Calculations with Tersoff in LAMMPS were used to find the strain along [111] under uniaxial stress at which the volume per atom of Ge (diamond) came to 22.79 Å³, to within 0.02 Å³. Runs were available for 0, +1, +2 and +3 %, and only for these.

At +3 %, the starting point, the result was 23.10 Å³. It is known that stretching a crystal usually gives it more volume. With the value too high, +2 % was chosen next and gave 22.94 Å³. Taking a straight line through the previous two runs, the target lay at about +1.1 %. +1 % was the nearest setting available and gave 22.78 Å³. Since this met the target within the tolerance, the search was complete after three runs.